The search covers 10 crystals that contain nitrogen, looking for an electronic permittivity of 9.9 give or take 0.2. Each candidate is calculated in turn, with r2SCAN+D3(BJ)-ATM in the unnamed code. Earlier calculations give the band gap of each candidate, as listed below.

```
candidate,band gap (eV)
BN (zinc blende),5.0
ZnAlNO (Pmc2_1),2.5
Al3InN4 (P3m1),1.9
Zr3Ge3N8 (Imm2),1.2
TiZnN2 (P3m1),1.3
ScBN2 (R-3m),0.5
ZnCd2C3N6 (C2/m),2.7
Zr3TiN4O2 (Amm2),1.6
Si2GeN4 (Imma),2.5
MgZn2Si3N6 (P31m),1.6
```

Among crystals that contain nitrogen, a larger band gap has mostly gone with a lower electronic permittivity in earlier results. The search uses this as a guide, within crystals that contain nitrogen.

Zr3Ge3N8 is calculated first and gives 8.2. Too low. The next candidate should have a smaller band gap, so ScBN2 (0.5 eV) is tried. It gives 9.8. This is the crystal that was looked for, so the search ends here.